Among 10 crystals that contain sulfur, one with an elastic constant C12 of 15.9 GPa, within 2.0 GPa, is wanted. Calculations with MACE-MPA-0+D3(BJ) in MACE treat one candidate at a time. The following table gives the volume per atom of the candidates. The values come from earlier calculations.

| candidate | structure | volume per atom (Å³) |
|---|---|---|
| ZnHgS2 | R3m | 22.61 |
| Zn3Cd2HgS6 | P3m1 | 22.38 |
| Mg2Cd4SeS5 | P3m1 | 24.85 |
| Zn3Be2Se2S3 | R3m | 18.57 |
| PtSnS4 | P3m1 | 20.61 |
| In2SeS | P-6m2 | 28.74 |
| Ba2Ca2BiAsS | I4mm | 33.41 |
| BaTiSO2 | P4/mmm | 15.99 |
| Hf3Se5S | P31m | 23.43 |
| Ga2In2Te3S | R3m | 29.41 |

Among crystals that contain sulfur, a larger volume per atom has in earlier results mostly gone together with a lower elastic constant C12. The search draws on this tendency.

A first calculation for In2SeS gives an elastic constant C12 of 28.6 GPa. The next candidate, Ga2In2Te3S, has a larger volume per atom of 29.41 Å³, since the last result was too high. It gives 21.0 GPa. The result exceeds the target. We therefore turn to Ba2Ca2BiAsS, whose volume per atom of 33.41 Å³ is larger. Its value is 15.0 GPa. This meets the target of 15.9 GPa within the tolerance. The crystal sought has been found after three runs.